# Tuning the volume per atom of PtMo3 (Pm-3n) through the pressure

To find the pressure for which the volume per atom of PtMo3 (Pm-3n) equals 14.61 Å³ within 0.04 Å³, we run a series of mBEEF calculations in VASP 6.6.1. Runs can be carried out at 0, 5, 10 and 20 GPa but not in between or beyond these settings.

The first run, at 0 GPa, gives 15.12 Å³. So far the value is too high. Since pressure lowers the volume per atom, the next run moves to the side that this points to, with 5 GPa, and gives 14.87 Å³. A straight line through the last two runs reaches the target at about 10.2 GPa. The nearest available setting is 10 GPa, which gives 14.64 Å³. Since this lies within the tolerance, no further runs are needed.